Search for a target elastic constant C44 among crystals of four elements

This record addresses the following question: which of 16 crystals of four elements has an elastic constant C44 of 78.18 GPa, within 3.00 GPa? The elastic constant C44 is calculated for one candidate at a time with SevenNet-l3i5 in SevenNet. The mean nearest-neighbour distance of each candidate is known from earlier calculations and is listed below.

| candidate | structure | mean nearest-neighbour distance (Å) |
|---|---|---|
| ScInCdO4 | R3m | 2.1377 |
| Zr3WMo2N6 | P3m1 | 2.2269 |
| Mn2CoIrGe2 | P-6m2 | 2.4516 |
| MgCd2SeS2 | P3m1 | 2.5581 |
| MnCoMo2Ge2 | P3m1 | 2.4917 |
| Ti2NbAs2C | P3m1 | 2.3898 |
| TiCo6SiGe5 | P6mm | 2.4223 |
| Al2SnPbO6 | P-3m1 | 1.9583 |
| Na3CaLaSe4 | P-43m | 2.8773 |
| TaNb2Co7Mo3 | R3m | 2.4840 |
| Ba2TaRuO6 | P4/mmm | 2.1741 |
| SrNb2PbO6 | P4/mmm | 2.2071 |
| Sc2SnPbO6 | R-3 | 2.1151 |
| Sr3LiSbO6 | R-3c | 2.1742 |
| CaNb2PbO6 | P4/mmm | 2.2041 |
| KGdSeO | R3m | 2.7008 |

Among crystals of four elements, a larger mean nearest-neighbour distance has mostly gone with a lower elastic constant C44 in earlier results, and the search uses this as a guide.

SrNb2PbO6 is taken first. Its elastic constant C44 comes out as 40.25 GPa. This result is too low. A crystal with a smaller mean nearest-neighbour distance is therefore next. This is Sc2SnPbO6, with a mean nearest-neighbour distance of 2.1151 Å. It gives 46.30 GPa. Too low, so the search moves to a smaller mean nearest-neighbour distance. Al2SnPbO6, with 1.9583 Å, gives 78.31 GPa. As the result falls within the tolerance, this crystal is the one the search was for.